Using r2SCAN in GPAW 26.7.0, we calculate the ionisation energy of 11 films that contain titanium one at a time until one reaches 6.37 eV, within 0.10 eV.

The following table gives the band gap of every candidate, as found in earlier calculations.

```
candidate       crystal structure                   film  band gap (eV)
TiCoBi(110)          half-Heusler                  6.3 Å          0.168
MgTi2O5(001)                 Cmcm                 15.0 Å          2.696
TiSiO4(010)                  Cmmm                  6.3 Å          1.883
Ti2Rh2AsP(110)                  –  8 Å, P at the surface          0.192
TiSi3C4(11-20)               P3m1                  7.8 Å          1.003
MgTiO3(001)                  C2/m                  6.4 Å          3.536
ZrTiO4(001)                  P2_1                  5.1 Å          3.000
CdTiO3(10-11)                 R-3                 17.4 Å          3.175
TiRuTe(110)          half-Heusler                  8.6 Å          0.400
TiO2(001)                    Pnma                  9.0 Å          3.011
TiSiC2(11-20)                P3m1                  6.5 Å          1.003
```

To decide which candidate to try, we rely on earlier results for films that contain titanium, in which those with a larger band gap mostly also have a higher ionisation energy.

We start with TiSi3C4(11-20) and obtain an ionisation energy of 4.78 eV. The value is too low. A larger band gap should help, so we take MgTi2O5(001), whose band gap is 2.696 eV, and obtain 6.34 eV. This crystal satisfies the target of 6.37 eV, which ends the search.